This search determines the biaxial strain in the (001) plane that gives AlInAs2 (P-4m2) a density of 4.823 g/cm³ within 0.006 g/cm³. Each run is a PBEsol calculation in GPAW 26.7.0. No runs can be made at settings other than -1, 0, +1 and +2 %.

A first run at 0 % yields 4.780 g/cm³. So far the result is too low. It is known that stretching a crystal usually lowers its density. This points to -1 % as the next setting, and it gives 4.824 g/cm³. This run is within the tolerance. No further settings are tried.